Among 11 crystals that contain titanium, the task is to find a crystal whose maximum zone-centre phonon frequency without LO shift is 768.7 cm⁻¹ to within 20.0 cm⁻¹. The maximum zone-centre phonon frequency without LO shift is calculated with PET-OMat-S+D3(BJ), in UPET, candidate by candidate.

The candidates are listed below with their mean atomic mass, which is already known.

| candidate | structure | mean atomic mass (u) |
|---|---|---|
| Ti2NbVO8 | Cm | 30.6 |
| TiPbI3Cl3 | P3 | 92.8 |
| TiSnS4 | Imma | 49.1 |
| Ti3Si3N8 | R-3m | 24.3 |
| TiSn3Se5S3 | Pm | 74.6 |
| Ti2InNi2P | R3m | 59.8 |
| TiZnWO6 | Cm | 43.7 |
| TiWO5 | C2 | 44.5 |
| TiSiC2 | P3m1 | 25.0 |
| ZrTiSe2S2 | P3m1 | 60.2 |
| Ti4BrN4Cl3 | Fmm2 | 36.1 |

In crystals that contain titanium, as earlier results show, a lower maximum zone-centre phonon frequency without LO shift mostly accompanies a higher mean atomic mass. The search uses this as a guide.

Candidate one is ZrTiSe2S2: 338.1 cm⁻¹. The last result is too low, so a crystal with a lower mean atomic mass comes next: TiSiC2, at 25.0 u. It gives 844.6 cm⁻¹. Drawing a straight line through the last two points gives a mean atomic mass of roughly 30.3 u. Nearest among the rest is Ti2NbVO8 (30.6 u), yielding 850.5 cm⁻¹. The rule of thumb fails for Ti2NbVO8, whose result lies further from the target. The mean atomic mass is not the only factor. The search goes on. As the value is above the target, Ti4BrN4Cl3 is chosen next for its higher mean atomic mass of 36.1 u. It yields 779.9 cm⁻¹. The search ends with this crystal, which meets the target after four runs.